## The linear thermal expansion coefficient at 300 K of SnAs (rock salt) as a function of pressure

The aim is to find the pressure that brings the linear thermal expansion coefficient at 300 K of SnAs (rock salt) to 13.9 ×10⁻⁶/K, within 0.2 ×10⁻⁶/K. Each run is a PET-OMAD-S calculation in UPET 0.3.1. For reference, the available settings are 0, 1, 2, 3 and 4 GPa, and no others.

The search starts at 1 GPa, with a result of 16.3 ×10⁻⁶/K. Since the result is too high and the direction is not yet known, the next run is at 0 GPa. It yields 18.5 ×10⁻⁶/K. A linear estimate from the last two runs puts the target near 2.1 GPa. The closest setting that can be used is 2 GPa, and it gives 14.7 ×10⁻⁶/K. That was a step in the right direction, though too short. At 3 GPa, further along, the result is 13.9 ×10⁻⁶/K. The result meets the target within the tolerance, which ends the search after four runs.